Calculations at the PW91 level with SIESTA were used to find the strain along [110] under uniaxial stress for which the density of TiRu (CsCl type) equals 8.33 g/cm³ to within 0.01 g/cm³. Only the settings -2.4, -1.2, 0, +1.2 and +2.4 % could be sampled in the calculations.

A first run at 0 % gave 8.41 g/cm³.

The value obtained so far was too high. Since stretching a crystal usually lowers its density, the search moved to +2.4 %, which gave 8.33 g/cm³. At +2.4 %, the value of 8.33 g/cm³ agrees with the target of 8.33 g/cm³, so no further runs were needed beyond these two runs.